Using PBEsol in Quantum ESPRESSO, runs at several settings of thickness of a film with (10-10) faces are made until the electron affinity of ZnSe (wurtzite) lies within 0.030 eV of 4.061 eV. Results can be obtained for 3.5, 6.9, 10.4 and 13.8 Å, and for no other settings.

At 3.5 Å, the first run gives 3.427 eV.

Result of the first run: too low, at an extreme setting. That leaves the settings on one side only. Next: 10.4 Å, which gives 3.953 eV.

Not far enough yet, so the search continues past the last setting to 13.8 Å, with 4.047 eV.

That result is close enough to the target of 4.061 eV, and the search stops after three runs.